The task is to find, among 13 crystals of two elements, one with a Debye temperature of 268.17 K ± 10.00 K. Candidates are calculated one by one with PET-MAD-S 1.6 in UPET. Earlier calculations give the volume per atom for each candidate. They are listed below.

| candidate | volume per atom (Å³) |
|---|---|
| OsAs2 (Pnnm) | 17.23 |
| CuCl (zinc blende) | 19.13 |
| LaTe (wurtzite) | 45.83 |
| BaB6 (Pm-3m) | 11.12 |
| ZrOs (CsCl type) | 17.52 |
| ReGe2 (I4/mmm) | 14.82 |
| TaMo (CsCl type) | 16.79 |
| Si3Ge7 (Cm) | 21.99 |
| Ge7Pb (Amm2) | 25.35 |
| Ta2C (CdI2 type) | 13.82 |
| InCu7 (Fm-3m) | 12.69 |
| PtPb2 (fluorite) | 25.84 |
| TaSi (Cmmm) | 15.72 |

Earlier results on crystals of two elements give a trend. Where the volume per atom is larger, the Debye temperature is mostly lower. The choice of candidate follows it.

First comes PtPb2, with a Debye temperature of 152.60 K. The result lies below the target. Next is CuCl, with a smaller volume per atom of 19.13 Å³. It gives 191.97 K. The result is below the target, so a crystal with a smaller volume per atom comes next. This is ReGe2, with 14.82 Å³. Its result is 269.15 K. This is the crystal sought. The search took three runs.